We look for a crystal among 9 films with (001) faces whose electron affinity is 1.338 eV, to within 0.200 eV. Each candidate is calculated separately with optB88-vdW, using SIESTA. All structures come from a preceding relaxation carried out with PBE. Earlier calculations already give the band gap for every candidate. These values are collected in the following table.

```
candidate	crystal structure	film	band gap (eV)
Rb2KI3(001)	–	11 Å, Rb at the surface	4.1
HfTiO4(001)	C2/m	13.0 Å	3.0
ZrGeO4(001)	I4_1/a	5.3 Å	3.4
Cs2KI3(001)	–	11 Å, Cs at the surface	4.3
ZnSnO3(001)	C2/m	6.0 Å	1.8
ScN(001)	rock salt	4.5 Å	0.6
KNa2I3(001)	–	11 Å, Na at the surface	3.5
BaWO4(001)	I4_1/a	6.5 Å	4.5
KI(001)	–	11 Å, K at the surface	4.1
```

Previous results for films with (001) faces suggest a rule we can use here: a larger band gap mostly comes with a smaller electron affinity. We pick candidates accordingly.

1. Run 1: Cs2KI3(001), which gives 0.544 eV.
2. The result is below the target. We therefore choose a candidate with a smaller band gap, namely KNa2I3(001) (3.5 eV), and obtain 2.516 eV.
3. Since we are above the target, we move to a larger band gap. Rb2KI3(001), at 4.1 eV, gives 1.156 eV.

The search is complete: this is the crystal we were after, found after three runs.